Among 9 films that contain strontium, which one reaches a surface energy of 2.340 J/m², within 0.020 J/m²? We calculate the surface energy with r2SCAN in VASP, candidate by candidate.

The following table lists the mean nearest-neighbour distance of the candidates. All values come from earlier calculations.

| candidate | crystal structure | film | mean nearest-neighbour distance (Å) |
|---|---|---|---|
| SrZrO2(11-20) | R3m | 5.5 Å | 2.08 |
| SrCd(110) | CsCl type | 8.4 Å | 3.43 |
| SrZn2N2(11-20) | P-3m1 | 7.1 Å | 2.14 |
| SrScSi4(100) | I-4m2 | 8.4 Å | 2.52 |
| SrB6(311) | Pm-3m | 5.0 Å | 1.83 |
| SrBrF(100) | P4/nmm | 6.3 Å | 2.69 |
| SrCu2Sb2(100) | P4/nmm | 6.8 Å | 2.75 |
| SrSi2(110) | I4_1/amd | 4.7 Å | 2.61 |
| SrHfB2C2(11-20) | P-3m1 | 5.9 Å | 1.97 |

Among films that contain strontium, a larger mean nearest-neighbour distance mostly goes with a lower surface energy. Earlier results show this. It guides which candidate to try next.

First candidate: SrZrO2(11-20), with a surface energy of 0.525 J/m². Too low. The next choice is SrB6(311), whose mean nearest-neighbour distance is smaller, at 1.83 Å. Its result is 2.346 J/m². The target was 2.340 J/m². This crystal meets it, so the search stops here.